Using PET-OMat-S in UPET, I searched for the share of S replaced by Se at which Na3BS3 (C2/c) has a lattice parameter a of 12.4016 Å, within 0.0090 Å. Settings other than 0, 33.3, 66.7, 83.3 and 100 % could not be run, so only those values are covered.

Starting at 0 %, the result is 11.8925 Å. With the first run at the end of the range already too low, the search could only move one way. Running 33.3 % gave 12.1284 Å.

A straight line through the last two runs reaches the target at about 72 %. The nearest available setting is 66.7 %, which gives 12.3352 Å. The last two results, joined by a straight line, hit the target at roughly 77 %. So next is 83.3 %, giving 12.4056 Å. That matches 12.4016 Å within tolerance, so the search is done.

All runs in one place, in the order they were done:

| share replaced (%) | a (Å) |
|---|---|
| 0 | 11.8925 |
| 33.3 | 12.1284 |
| 66.7 | 12.3352 |
| 83.3 | 12.4056 |